### A target mean nearest-neighbour distance among crystals of space group P4/mmm

We have 9 crystals of space group P4/mmm and want the one whose mean nearest-neighbour distance is 2.48 Å, give or take 0.03 Å. Using AM05 in VASP, we compute the mean nearest-neighbour distance candidate by candidate.

Here are the candidates with their known mean atomic mass:

| candidate | mean atomic mass (u) |
|---|---|
| NbAlPb2O6 | 63.03 |
| MgAlNi6C2 | 42.75 |
| Ti2CN | 30.44 |
| In2Co | 96.19 |
| TiTa | 114.41 |
| Pt2SiGe | 122.72 |
| In2Rh | 110.85 |
| MnFeNi5Pd | 63.83 |
| In2Ir | 140.62 |

We can use a trend from earlier results. For crystals of space group P4/mmm, the mean nearest-neighbour distance is mostly larger where the mean atomic mass is higher. The first candidate is Pt2SiGe, and its mean nearest-neighbour distance comes out as 2.63 Å. Since the result is above the target, we pick In2Rh, with a lower mean atomic mass of 110.85 u. Result: 2.73 Å. The result for In2Rh moved away from the target, against the rule of thumb, so the mean atomic mass is not all that counts. We carry on with the search. Since the result is above the target, we pick MnFeNi5Pd, with a lower mean atomic mass of 63.83 u. Result: 2.49 Å. Close enough to 2.48 Å. This crystal is the one we were after.